The share of O replaced by P that gives Bi2TeO2 (I4/mmm) a chosen lattice parameter a

The search varies the share of O replaced by P until the lattice parameter a of Bi2TeO2 (I4/mmm) matches 4.16 Å within 0.01 Å, using PET-OMat-S in UPET 0.3.1. Runs are possible at 0, 5.56, 10 and 25 % only.

At 5.56 %, the first calculation gives 4.08 Å. This is below the target. One run does not show which way to move, so a second run follows at 25 %. It gives 4.16 Å. The value falls within the tolerance of the target, which ends the search.